The question is which of 8 crystals of space group P3m1 has a band gap of 3.6 eV, within 0.1 eV. The band gap is calculated for one candidate at a time with PBE in GPAW 26.7.0. The crystal structures had been relaxed with PBEsol before these calculations. The candidates and their known mean atomic masses are:

| candidate | mean atomic mass (u) |
|---|---|
| Mg3SeS2 | 36.0 |
| Mg4HfGeO8 | 34.0 |
| Si2Ge3Sn3 | 78.8 |
| Ga2BAs3 | 62.5 |
| AgSbSO | 69.4 |
| MgBeCdS3 | 40.3 |
| Ga2InSb3 | 103.3 |
| ZrWC | 95.7 |

For crystals of space group P3m1, those whose mean atomic mass is higher have mostly had a band gap that is smaller, according to earlier results. That guides which candidate comes next.

The calculation for Si2Ge3Sn3, the first candidate, gives 0.0 eV. Below target. The next choice is Mg3SeS2, with a lower mean atomic mass of 36.0 u, giving 2.8 eV. Too low, so I pick Mg4HfGeO8, whose mean atomic mass is lower at 34.0 u. Its result is 3.6 eV. This is the crystal that was looked for, so the search ends here.